## Finding the pressure that gives Cu (fcc) a chosen Drude plasma energy

For Cu (fcc), what pressure gives a Drude plasma energy of 9.36 eV within 0.02 eV? Calculations with PBEsol, done in the unnamed plane-wave code, will tell us. Keep in mind that the search is limited to the settings 0, 4, 8, 12 and 16 GPa, because runs can only be carried out at these.

We begin at 0 GPa and obtain 9.08 eV. We started at the edge of the range of settings. That result was too low, which left only the settings on one side as candidates. Of these, 8 GPa came next, with a result of 9.26 eV. A linear estimate from the last two runs puts the target at roughly 12.4 GPa. The nearest setting available is 12 GPa, and the run there yields 9.35 eV. This meets the target within the tolerance, and the search stops here. All together, three runs were made.